**Adjusting strain along [001] under uniaxial stress to reach a set transverse strain for Ga3Sb2As (I-4m2)**

The aim is to find the strain along [001] under uniaxial stress at which the transverse strain of Ga3Sb2As (I-4m2) comes to −0.35 %, within 0.08 %, using PBEsol calculations in VASP 6.6.1. The accessible settings are limited to -2.4, -1.2, +1.2 and +2.4 %, and no intermediate values can be run.

The first run, at +2.4 %, gives −0.72 %. Physically, a crystal that is stretched in one direction usually shrinks across it. The value so far being too low, the next run uses −1.2 % and produces 0.40 %. Drawing a straight line through the last two results points to about +1.2 %. At +1.2 %, the nearest setting available, the result is −0.37 %. The search is complete, since this value is within the tolerance.